Which of the films that contain cadmium has the surface energy we need

This search covers 10 films that contain cadmium and looks for a surface energy of 0.56 J/m² within 0.01 J/m², using PET-OMAD-S+D3(BJ) as implemented in UPET for one candidate after another.

For each candidate, the mean nearest-neighbour distance is known from earlier calculations and is given in the following table.

```
candidate         crystal structure    film  mean nearest-neighbour distance (Å)
Mg4CdS5(100)                  I-4m2   4.0 Å                                2.369
Cd2TeSe(11-20)                 P3m1   6.6 Å                                2.626
MgZnCd2S4(010)                   Cm   4.0 Å                                2.332
ZnBeCdSe3(11-20)               P3m1   4.0 Å                                2.290
MgCdTe2(110)                  I-42d   4.6 Å                                2.725
ZnCdF4(010)                    Cmmm  14.0 Å                                2.059
Cd2PI(11-20)                   P3m1   4.3 Å                                2.533
CdPbTeSe(11-20)                P3m1  11.6 Å                                2.711
CdS(10-10)                 wurtzite  10.7 Å                                2.457
ZnCdTeSe(11-20)                P3m1   6.4 Å                                2.503
```

Earlier results for films that contain cadmium show that those with a larger mean nearest-neighbour distance mostly have a lower surface energy. We use this to guide the choice among the candidates.

We begin with CdS(10-10) and obtain 0.60 J/m². That is too high, so next we take a crystal with a larger mean nearest-neighbour distance: Cd2PI(11-20), whose mean nearest-neighbour distance is 2.533 Å. It gives 0.42 J/m². The linear estimate says a mean nearest-neighbour distance of about 2.474 Å. We pick ZnCdTeSe(11-20), whose mean nearest-neighbour distance of 2.503 Å is the closest available, and obtain 0.43 J/m². End of search, three runs in total. To reach 0.56 J/m², the crystal would need a mean nearest-neighbour distance between 2.457 Å and 2.503 Å, as both the results and the search rule indicate. None of the remaining untried candidates lies there. The closest value we obtained was 0.60 J/m², for CdS(10-10).